At which biaxial strain in the (001) plane does the minimum direct gap of KLaSiS4 (P2_1/m) reach 3.23 eV, within 0.01 eV? I answer this with r2SCAN calculations in VASP. The available settings are -1.2, 0, +1.2 and +2.4 %, and I have no runs between them.

At -1.2 %, the first result is 3.05 eV.

The first run uses the setting at one end of the range and gives a value that is too low. Only settings on one side remain, so +1.2 % comes next. It gives 3.23 eV. That is close enough to 3.23 eV: +1.2 % gives 3.23 eV. I needed two runs.